# Screening crystals that contain zinc for a given effective electron mass

Among 14 crystals that contain zinc, we look for one whose effective electron mass is 0.182 mₑ, to within 0.010 mₑ. Each candidate is calculated separately with GLLB-SC, using GPAW. All structures had first been relaxed with PBEsol, and the calculations were then done on those structures.

For reference, we list the band gap of each candidate. These values come from earlier calculations.

```
candidate       structure  band gap (eV)
ZnHgS2              P-4m2           1.47
MgZn2O3             I-4m2           3.47
MgZn2SeS2            Imm2           3.77
Zn3CdSe4            P-43m           2.02
Zn3CdSeS3              Pm           2.89
CaZnTeSe             P3m1           2.51
ZnSe          zinc blende           2.36
Mg3ZnCd2Te6            Cm           2.39
MgZnCd2F8            Immm           6.75
Sr2ZnN2            I4/mmm           2.36
Zn2BeHgTe4             C2           1.67
Zn2Cd2SeS3           Fmm2           2.45
Zn6Cd2TeSeS6           Pm           1.38
Zn2BeS3              P3m1           4.60
```

The choice is guided by what earlier results show for crystals that contain zinc. Within this group, a larger band gap mostly comes with a larger effective electron mass.

1. We start the search with Zn2BeHgTe4 and obtain 0.113 mₑ.
2. Since the value is too low, the next candidate should have a larger band gap. We take Mg3ZnCd2Te6, with 2.39 eV, which gives 0.138 mₑ.
3. From a linear estimate based on the last two runs, the target should lie at a band gap near 3.66 eV. The closest candidate left is MgZn2SeS2, with 3.77 eV. Its result is 0.212 mₑ.
4. The last two results give a linear estimate. The target should lie at a band gap of about 3.21 eV. Among those left, MgZn2O3 is closest at 3.47 eV. It yields 0.320 mₑ.
5. For MgZn2O3, the value went the wrong way, contrary to the rule of thumb. The band gap evidently does not decide everything, and the search goes on. Since the value is too high, the next candidate should have a smaller band gap. We take CaZnTeSe, with 2.51 eV, which gives 0.150 mₑ.
6. A linear estimate gives a band gap of about 2.69 eV. Among the remaining candidates, Zn3CdSeS3 comes closest at 2.89 eV. It gives 0.172 mₑ.

Since this falls within the tolerance, this crystal is the answer, found after six runs.